Calculations with PET-OMAD-S in UPET 0.3.1, one candidate at a time, are used to find which of 9 crystals of space group Fm-3m has a bulk modulus of 175 GPa, within 6 GPa. We start from known values. The volume per atom of each candidate has been calculated before, and the table shows the results.

```
candidate  volume per atom (Å³)
Rb2NbVO6                   12.1
K2TaSbO6                   12.6
Nb3V                       16.4
Sr6BiPN2                   26.3
K2TaAsO6                   11.5
TaNb3                      17.6
La6AlInN2                  26.2
K2TaPO6                    10.5
NbW3                       16.1
```

We can be guided by a trend seen before in crystals of space group Fm-3m: those with a larger volume per atom mostly have a lower bulk modulus.

The first candidate is Nb3V, and its bulk modulus comes out as 148 GPa. This is too low, so we turn to a crystal with a smaller volume per atom: K2TaSbO6, with 12.6 Å³. It gives 174 GPa. We have found the crystal we were looking for, which ends the search.